Candidates: 10 crystals of two elements. The density of each is calculated in turn with AM05 in VASP 6.6.1 until one reaches 8.812 g/cm³ within 0.200 g/cm³. Each candidate's mean atomic mass is available in advance, as listed:

| candidate | structure | mean atomic mass (u) |
|---|---|---|
| GeC | wurtzite | 42 |
| FeGe | P6/mmm | 64 |
| AlAu | R-3m | 112 |
| SnS | Pnma | 75 |
| SiPb | I-4m2 | 118 |
| AlRh | CsCl type | 65 |
| WSe3 | ReO3 type | 105 |
| PtAs | NiAs type | 135 |
| Al2W | Cmmm | 79 |
| SiO2 | C2/c | 20 |

Among crystals of two elements, mean atomic mass and density mostly rise together in earlier results: a higher mean atomic mass goes with a higher density. The search uses this.

1. Starting with AlAu, the calculated density is 11.329 g/cm³.
2. Since the value exceeds the target, Al2W is chosen next for its lower mean atomic mass of 79 u. Result: 8.841 g/cm³.

This crystal is the one sought. The search is complete.